Determination of the isotropic strain at which CuI (zinc blende) attains a prescribed shortest interatomic distance

Runs at different values of the isotropic strain were performed with LDA in the unnamed code in order to bring the shortest interatomic distance of CuI (zinc blende) to 2.604 Å, within 0.005 Å. Runs can be carried out at -3, -2.5, -2, -1, -0.5, 0, +0.5, +1, +1.5, +2 and +2.5 % and at no other settings.

At 0 %, a value of 2.538 Å is obtained. It is known that stretching the lattice lengthens the bonds. With the value so far too low, +1 % was therefore calculated next, giving 2.564 Å.

A straight line through the last two results reaches the target at about +2.54 %. The nearest available setting, +2.5 %, gives 2.602 Å. The result therefore agrees with the target of 2.604 Å within the tolerance, so no further runs were made. In total, three runs were required.